The question is which share of As replaced by P brings the mean nearest-neighbour distance of CdAs2 (I4_122) to 2.539 Å, within 0.010 Å. Calculations with PBEsol in VASP 6.6.1 answer it. The available settings are 0, 25, 50, 75 and 100 %. No others can be run.

The first run, at 75 %, gives 2.351 Å.

This undershoots the target. A second setting, 100 %, tests the direction. The result is 2.337 Å.

That step led away from the target. A run on the other side, at 50 %, gives 2.420 Å.

Right direction, too small a step. The next setting is 25 %. It yields 2.437 Å.

The direction was right, the step too short. So the search continues to 0 %. The result is 2.533 Å.

The value falls inside the tolerance. The search took five runs in all.